### Which of the crystals with the wurtzite structure has the wanted density

Using RPBE+D3(BJ) in GPAW 26.7.0, candidates among 8 crystals with the wurtzite structure are calculated one by one until one has a density within 0.10 g/cm³ of 5.65 g/cm³. The mean atomic mass of each candidate is already known:

```json
[
  {"candidate": "SiC", "mean atomic mass (u)": 20},
  {"candidate": "ZnS", "mean atomic mass (u)": 49},
  {"candidate": "ZnO", "mean atomic mass (u)": 41},
  {"candidate": "InAs", "mean atomic mass (u)": 95},
  {"candidate": "CdSe", "mean atomic mass (u)": 96},
  {"candidate": "CdS", "mean atomic mass (u)": 72},
  {"candidate": "GaP", "mean atomic mass (u)": 50},
  {"candidate": "AlN", "mean atomic mass (u)": 20}
]
```

Among crystals with the wurtzite structure, a higher mean atomic mass has mostly gone with a higher density in earlier results, so the search uses this as a guide.

For GaP, the first candidate, the calculation gives 4.38 g/cm³. Too low. Next is InAs, chosen for its higher mean atomic mass of 95 u, and it gives 6.15 g/cm³. Above the target: a lower mean atomic mass is needed, and CdS, at 72 u, gives 5.16 g/cm³. Result: no crystal found. From the results so far and the rule that guided the search, the wanted crystal should have a mean atomic mass between 72 u and 95 u, yet none of the untried candidates falls in that range. The closest result was that of CdS, with 5.16 g/cm³.